The question is which share of S replaced by Se brings the volume per atom of Na3BS3 (C2/c) to 21.6 Å³, within 0.2 Å³. Runs with r2SCAN in VASP are used to find it. The search is restricted to 0, 33.3, 66.7, 83.3 and 100 %, since runs are possible at these settings alone.

A first calculation is made at 66.7 %. It yields 22.5 Å³. Since the value is too high and one run gives no direction, the next run is at 0 %. It yields 20.3 Å³. A linear estimate puts the target at roughly 39 %. The nearest setting, 33.3 %, gives 21.6 Å³. This value is within the tolerance. The search ends after three runs.

For reference, the following table gathers the runs in their original order.

| share replaced (%) | volume per atom (Å³) |
|---|---|
| 66.7 | 22.5 |
| 0 | 20.3 |
| 33.3 | 21.6 |